We search 10 sheets that contain iodine for one with a band gap of 2.0 eV, within 0.1 eV, and calculate each candidate in turn with PBE in GPAW.

Previous calculations supply the mean nearest-neighbour distance for all candidates. We list them here.

| candidate | mean nearest-neighbour distance (Å) |
|---|---|
| MgSnI5Br | 2.8262 |
| AlCuAsI | 2.4880 |
| InTl5I6 | 3.3117 |
| CoICl | 2.4554 |
| Co2ICl3 | 2.4988 |
| In4ICl3 | 2.9199 |
| ZnHgI4 | 2.6244 |
| In2TlI3 | 3.2656 |
| LuBiI6 | 3.0164 |
| CuAgI2 | 2.7191 |

The choice of candidates follows earlier results for sheets that contain iodine, in which those with a larger mean nearest-neighbour distance mostly show a larger band gap. We start with AlCuAsI, which gives 0.0 eV. The result is too low. Next comes In4ICl3, whose mean nearest-neighbour distance is larger at 2.9199 Å, and it yields 2.0 eV. This crystal matches the target of 2.0 eV, and the search ends.